A formation energy of −0.77 eV/atom, to within 0.10 eV/atom, is wanted from among 13 crystals that contain vanadium. The formation energy is worked out in VASP 6.6.1 with r2SCAN, one crystal at a time.

From earlier calculations, the candidates have the following values of mean nearest-neighbour distance.

| candidate | structure | mean nearest-neighbour distance (Å) |
|---|---|---|
| TaVN2 | Cm | 1.920 |
| HfVN2 | R-3m | 2.156 |
| VS | WC type | 2.378 |
| HfVO4 | P-4m2 | 1.969 |
| NbVSi2 | R-3m | 2.470 |
| VAlO3 | cubic perovskite | 1.946 |
| RbLaV2O6 | Fm-3m | 2.088 |
| YNbV5Sn6 | Cmm2 | 2.809 |
| V4P2O | P-6m2 | 2.098 |
| HfTi2VSi8 | C222 | 2.512 |
| TiNbV2O8 | Cmmm | 1.956 |
| Nb2V3C5 | I4/mmm | 2.101 |
| K2TaVO6 | P4/mmm | 2.079 |

Earlier results suggest a rule for crystals that contain vanadium. Those with a larger mean nearest-neighbour distance mostly show a higher formation energy, and the next candidate is picked accordingly. Starting with HfVN2, the result is −1.57 eV/atom. Too low. The next candidate should have a larger mean nearest-neighbour distance, so VS (2.378 Å) is tried. It gives −1.01 eV/atom. Joining the last two points with a straight line gives a mean nearest-neighbour distance near 2.473 Å. NbVSi2, with 2.470 Å, is nearest among the rest and gives −0.11 eV/atom. The search stops here without a result. The target was −0.77 eV/atom. Going by the rule and the values gathered, the mean nearest-neighbour distance should lie between 2.378 Å and 2.470 Å, yet no candidate still to be tried falls within those bounds. VS came closest, at −1.01 eV/atom.